Out of 14 crystals of space group I-4 that contain tellurium, which one has a band gap of 0.691 eV (within 0.050 eV)? To find out, we calculated the band gap for the candidates one after the other, using PBEsol in SIESTA. For each candidate, the formation energy is known from previous calculations:

| candidate | formation energy (eV/atom) |
|---|---|
| MgGaInTe4 | -0.445 |
| GaAuHg2Te4 | -0.120 |
| LiGaHg2Te4 | -0.397 |
| CaMgTe2Se8 | -0.322 |
| MnGaCu2Te4 | -0.010 |
| CaGaInTe4 | -0.615 |
| AlGaAg2Te4 | -0.198 |
| AlInHgTe4 | -0.345 |
| GaCuHg2Te4 | -0.176 |
| AlGaHgTe4 | -0.347 |
| CdCu2GeTe4 | 0.002 |
| Lu4GeSnTe2 | -0.384 |
| AlTlHgTe4 | -0.252 |
| Mg5Te4Se | -0.891 |

Previous results for crystals of space group I-4 that contain tellurium suggest that the formation energy and the band gap tend to move in opposite directions: a higher formation energy mostly means a smaller band gap. We let this guide our choice.

The first candidate is AlGaHgTe4, and its band gap comes out as 1.113 eV.

The result is too high. AlGaAg2Te4, with a formation energy of -0.198 eV/atom, is a candidate with a higher formation energy, and it gives 0.697 eV.

So this is the crystal we were looking for.